## Matching a prescribed band gap within a set of crystals of space group Imm2

We seek, among 13 crystals of space group Imm2, a crystal whose band gap equals 1.51 eV to within 0.06 eV. Each candidate is computed in turn with revPBE in GPAW. Before the present calculations, each structure was relaxed with PBEsol. Each candidate's mean atomic mass, available beforehand, is tabulated below.

\begin{tabular}{lr}
\hline
candidate & mean atomic mass (u) \\
\hline
Ge2SnC3 & 50.0 \\
TaNbSb2 & 129.3 \\
AlGa2N3 & 34.7 \\
TaNbN2 & 75.5 \\
YScGaN3 & 40.9 \\
ZrHfTiN3 & 59.9 \\
WSnTe2S2 & 103.6 \\
TaNbP2 & 84.0 \\
CoNiRuSi6 & 43.0 \\
GaIn2AsP2 & 72.7 \\
Ga2InP3 & 57.9 \\
Ga3As2P & 65.0 \\
NiPtRuSi6 & 58.2 \\
\hline
\end{tabular}

For crystals of space group Imm2, earlier results show that a higher mean atomic mass mostly goes with a smaller band gap. This trend guides the choice of the next candidate. The first candidate, TaNbN2, gives a band gap of 0.43 eV. A lower mean atomic mass is needed, and YScGaN3 (40.9 u) is calculated next, returning 1.00 eV. Since the value is too low, AlGa2N3 is tried next, having a lower mean atomic mass of 34.7 u. It yields 2.59 eV. Combining the completed calculations with the search criterion places the mean atomic mass of the sought crystal between 34.7 u and 40.9 u. None of the untested candidates lies within this window. Among the crystals computed so far, YScGaN3 came closest, with 1.00 eV.